The aim of this series of runs is to find the thickness of a film with (110) faces at which the density of states near the Fermi level of WSi2 (I4/mmm) reaches 0.72 states/eV per atom, within 0.01 states/eV per atom. Each run is a PBE calculation in VASP 6.6.1. Runs can be carried out at 6.9, 9.1, 11.4 and 13.7 Å and at no other settings.

A first calculation at 11.4 Å returns 0.50 states/eV per atom.

The result is too low, but one run cannot show which way the setting should change, so the next calculation is done at 13.7 Å. It gives 0.46 states/eV per atom.

The result moved in the wrong direction, so the next calculation is placed on the opposite side, at 9.1 Å. It gives 0.51 states/eV per atom.

The previous step was in the right direction but too small. A run further on, at 6.9 Å, returns 0.72 states/eV per atom.

This meets the target of 0.72 states/eV per atom within the tolerance, and the search stopped after four runs in total.

Each run mentioned in this section appears in the table below, arranged in the order of execution.

```
thickness (Å),DOS within 0.2 eV of the Fermi level (states/eV per atom)
11.4,0.50
13.7,0.46
9.1,0.51
6.9,0.72
```